This search determined the biaxial strain in the (0001) plane at which the mean nearest-neighbour distance of Ge (P6_3/mmc) equalled 2.4732 Å within 0.0010 Å, using r2SCAN in the unnamed code. The available settings were limited to 0, +1.5, +3 and +4.5 %, and no runs were made at other values.

The first run, at 0 %, gave 2.4524 Å. The value so far was too low. Since stretching a crystal usually moves its atoms apart, the next run used +1.5 %, which gave 2.4680 Å. The direction was right but the step too short, and a run further on, at +3 %, followed, giving 2.4725 Å. This met the tolerance, and the search stopped after three runs.